One of 12 crystals that contain indium is wanted with a Debye temperature of 198.1 K, within 10.0 K. Candidates are calculated one at a time with PET-OMat-S, using UPET. The following table gives the known mean atomic mass for every candidate.

\begin{tabular}{lr}
\hline
candidate & mean atomic mass (u) \\
\hline
GaIn4As5 (Imm2) & 90 \\
InAuSn3 (Cc) & 134 \\
GaInSbN (P4/mmm) & 80 \\
Li2In (Cmcm) & 43 \\
In2AgAsSe2 (I-4m2) & 95 \\
Sc5In2N7 (I-4m2) & 39 \\
In2NiAu (P2/m) & 121 \\
GaIn2As2P (Imm2) & 80 \\
InFeMo (I4mm) & 89 \\
InBi (NiAs type) & 162 \\
ScAlInBP4 (Cm) & 40 \\
AlGaIn4Sb6 (Pm) & 107 \\
\hline
\end{tabular}

Past results for crystals that contain indium suggest that a higher mean atomic mass mostly comes with a lower Debye temperature. The search leans on that tendency when picking candidates.

First in line is GaIn2As2P, with a calculated Debye temperature of 273.2 K. That is too high, so the next candidate should have a higher mean atomic mass: AlGaIn4Sb6, with 107 u. It gives 195.9 K. This result is close enough to the target of 198.1 K, which makes this crystal the one sought.